Calculations with rev-vdW-DF2 in VASP 6.6.1 were run to find the biaxial strain in the (010) plane that brings the band gap of WMo3S8 (Pmm2) to 0.472 eV, within 0.020 eV. Runs are restricted to 0, +1, +2 and +3 %, and no intermediate settings can be computed.

At 0 %, the first run gives 0.842 eV.

A value that is too high, from a first run at an extreme setting, leaves settings on one side only. Next in line was +2 %, which gave 0.644 eV.

According to a straight line through the last two runs, about +3.7 % should meet the target. The run at +3 %, the closest setting, gives 0.472 eV.

This lies within the tolerance, and the search ends here.